Our question concerns GaAs (zinc blende): which share of Ga replaced by B yields a volume per atom of 18.32 Å³ within 0.50 Å³? We proceed by running TPSS calculations in VASP. Calculations are available only at 0, 25, 50, 75 and 100 %, so the answer has to be one of these settings.

The first run, at 100 %, gives 13.90 Å³.

50 % comes next, because the first run sat at an extreme of the range and fell short. It gives 18.24 Å³.

This lies within the tolerance, so 18.32 Å³ counts as reached after two runs in total.